**Selecting among crystals of space group I-42d that contain phosphorus by heat capacity at 300 K**

We seek, among 14 crystals of space group I-42d that contain phosphorus, a crystal whose heat capacity at 300 K is 23.4 J/(K·mol of atoms), to within 0.3 J/(K·mol of atoms). Candidates are calculated one after another with PET-OMAD-S in UPET 0.3.1. Earlier calculations give the mean nearest-neighbour distance of every candidate. These values are collected in the following table.

| candidate | mean nearest-neighbour distance (Å) |
|---|---|
| MgGeP2 | 2.3812 |
| Al2AsP | 2.3937 |
| LiPN2 | 1.7561 |
| Ga2BiP | 2.4598 |
| ZnGeP2 | 2.3361 |
| Ga2AsP | 2.3812 |
| CuPN2 | 1.7586 |
| CdGeP2 | 2.3861 |
| NaPN2 | 1.8356 |
| Ga2SbP | 2.4352 |
| In2AsP | 2.5713 |
| ZnSnP2 | 2.4002 |
| CuGeP2 | 2.2585 |
| GaAlP2 | 2.3600 |

In earlier results for crystals of space group I-42d that contain phosphorus, the mean nearest-neighbour distance and the heat capacity at 300 K mostly rise together, so a larger mean nearest-neighbour distance points to a higher heat capacity at 300 K. This rule informs the choice. A first calculation for CuGeP2 gives a heat capacity at 300 K of 22.2 J/(K·mol of atoms). The value lies below the target. A larger mean nearest-neighbour distance is called for, and GaAlP2, at 2.3600 Å, gives 21.4 J/(K·mol of atoms). Contrary to the rule of thumb, GaAlP2 takes the result further from the target. Other factors besides the mean nearest-neighbour distance must play a part. We go on. The next candidate, In2AsP, has a larger mean nearest-neighbour distance of 2.5713 Å, since the last result was too low. It gives 23.3 J/(K·mol of atoms). The result falls within the tolerance around the target. This crystal is therefore the one looked for, found after three runs.